Question for this entry: at which pressure does the volume per atom of KLiTe (P4/nmm) come to 25.156 Å³ (within 0.200 Å³)? I answer it with PBEsol runs in Quantum ESPRESSO. For this, I am restricted to runs at 0, 1, 2 and 4 GPa.

First setting tried: 0 GPa. Result: 28.903 Å³.

So far the result is too high. I know that pressure lowers the volume per atom, so the next setting to try was 1 GPa. It gave 27.715 Å³.

By a straight line through the last two results, the target lies at about 3.2 GPa. I ran the nearest setting, 4 GPa, and got 25.205 Å³.

This is within tolerance, so the search ends after three runs.